The aim was to find, among 10 crystals of space group Amm2, one whose formation energy is −0.58 eV/atom to within 0.10 eV/atom. I used AM05 in SIESTA 5.4.2 and calculated one candidate at a time.

The table below lists the volume per atom of each candidate, taken from earlier calculations.

| candidate | volume per atom (Å³) |
|---|---|
| ZnCd3Se4 | 26.7 |
| KLaZr2O6 | 14.1 |
| ScTiBi2O6 | 13.4 |
| BaTi2PbO6 | 12.6 |
| ZrHf3N2 | 15.3 |
| CdSnSbCl | 25.6 |
| Al4AsP3 | 21.3 |
| Mg4GaInAg2S8 | 23.1 |
| KLaHf2O6 | 13.8 |
| Zn2Pb6Te5Se3 | 30.3 |

Among crystals of space group Amm2, earlier results show that those with a larger volume per atom mostly have a higher formation energy. I used this to guide the choice.

For the first candidate, KLaHf2O6, the formation energy is −3.34 eV/atom.

That is too low, so I turned next to a crystal with a larger volume per atom: ZnCd3Se4, whose volume per atom is 26.7 Å³. It gives −0.53 eV/atom.

I therefore take this crystal as the answer to the search, after two runs in total.